The lattice parameter c of LuTlSe2 (R-3m) as the share of Se replaced by P is varied

We sought the share of Se replaced by P at which the lattice parameter c of LuTlSe2 (R-3m) reaches 23.323 Å, within 0.020 Å. The lattice parameter c was calculated with PET-OMat-S in UPET 0.3.1. Only 0, 7.14, 12.5 and 25 % are available as settings for the runs.

The first run, at 12.5 %, gives 22.973 Å. The value falls short of the target. A second run at 25 % gives 22.569 Å.

A straight line through the last two runs reaches the target at about 1.7 %. The nearest available setting is 0 %, which gives 23.318 Å. This lies within the tolerance, which ends the search after three runs.